## Finding the wanted Debye temperature among crystals of space group Pm

I search 10 crystals of space group Pm for a Debye temperature of 433.37 K, within 10.00 K. Each candidate gets its own PET-OMat-S calculation in UPET 0.3.1. Here is the volume per atom for each candidate, as known from earlier calculations.

```
candidate	volume per atom (Å³)
NiPdIr2Ge4	15.60
Al2GaInSb4	31.71
MgZnCd2Se4	27.53
ZrNb3Si4	16.07
ZrNbW2Si4	15.43
Ni3PdRu4Si4	12.63
TaNb3P3N	14.90
Co2Pt2SiSn3	17.72
Cd5TeSe3S	30.33
Al2Ga4P3N3	15.66
```

Earlier results for crystals of space group Pm show that those with a larger volume per atom mostly have a lower Debye temperature, and I use that to guide the choice.

First comes Al2GaInSb4. Its Debye temperature is 236.33 K. The result falls short, so a crystal with a smaller volume per atom comes next. For Co2Pt2SiSn3 (17.72 Å³) I get 267.49 K. Since the result lies below the target, I pick Ni3PdRu4Si4, whose volume per atom is smaller at 12.63 Å³. It gives 429.56 K. This meets the target 433.37 K within the tolerance, and the search ends with this crystal.